Finding the biaxial strain in the (001) plane at which NbPbO3 (cubic perovskite) reaches a given mean nearest-neighbour distance

Using PET-OMAD-S in UPET 0.3.1, we search for the biaxial strain in the (001) plane at which the mean nearest-neighbour distance of NbPbO3 (cubic perovskite) lies within 0.01 Å of 2.17 Å. In this exercise the calculations can be carried out only at the settings -3.6, -2.4, -1.2 and 0 %, so the answer must be chosen from among these values.

A first calculation at 0 % yields 2.19 Å. So far the value is too high. Since stretching a crystal usually moves its atoms apart, the next setting should lie on the side that corrects this, and we therefore try -1.2 %, which gives 2.17 Å. That is close enough to 2.17 Å to meet the tolerance, and the search is therefore finished.